## How to set the pressure so that Rh2S3 (R-3c) reaches a chosen mean nearest-neighbour distance

The question is at which pressure the mean nearest-neighbour distance of Rh2S3 (R-3c) reaches 2.321 Å, within 0.002 Å. I answered it with r2SCAN calculations in GPAW. The choice is limited to 0, 1.5, 3 and 6 GPa, so any answer has to be one of those.

A first calculation at 0 GPa comes out at 2.354 Å. The value so far is too high. Since pressure usually brings the atoms closer together, the next setting to try is 3 GPa, and that gives 2.337 Å.

Drawing a straight line through the last two points puts the target near 5.8 GPa. The closest setting I can use is 6 GPa, and it gives 2.321 Å. The result is within the tolerance around the target, which ends the search after three runs.